Searching films with (10-11) faces for a target surface energy

Among 13 films with (10-11) faces, we search for one with a surface energy of 0.58 J/m² within 0.08 J/m². Candidates are computed one by one using SevenNet-0 in SevenNet.

As a starting point, the table below gives the mean nearest-neighbour distance of each candidate from earlier calculations.

```
candidate        crystal structure    film  mean nearest-neighbour distance (Å)
CaSnO3(10-11)                  R-3  18.2 Å                               2.1049
Al3Cu2(10-11)                 R-3m   4.9 Å                               2.4822
Sc2O3(10-11)                 P-3m1  10.3 Å                               2.0015
Ta2VN3(10-11)                P-62m   9.6 Å                               1.9551
TaN(10-11)                   P-62m   7.3 Å                               2.0463
AlCu4(10-11)                  R-3m   9.0 Å                               2.4781
ZrGe2O6(10-11)               P-31m  12.4 Å                               1.8910
LaAl2Pb2(10-11)              P-3m1   7.3 Å                               2.9876
ZrB2(10-11)                 P6/mmm  12.9 Å                               2.0268
Bi(10-11)                     R-3m  15.1 Å                               3.0919
TiB2(10-11)                 P6/mmm  10.1 Å                               1.9230
Al4Cd(10-11)                  R-3m   5.0 Å                               2.7915
Al2O3(10-11)                  R-3c   7.9 Å                               1.7841
```

The choice of candidates relies on a trend from earlier results for films with (10-11) faces: a larger mean nearest-neighbour distance mostly goes with a lower surface energy.

1. First in line is Al3Cu2(10-11), with a surface energy of 1.06 J/m².
2. Next is LaAl2Pb2(10-11), whose mean nearest-neighbour distance of 2.9876 Å is larger. Its result is 0.36 J/m².
3. Following a straight line through the last two results points to a mean nearest-neighbour distance of roughly 2.8288 Å. The nearest candidate, Al4Cd(10-11) with 2.7915 Å, gives 0.58 J/m².

The result matches the target of 0.58 J/m², so this crystal is the one sought.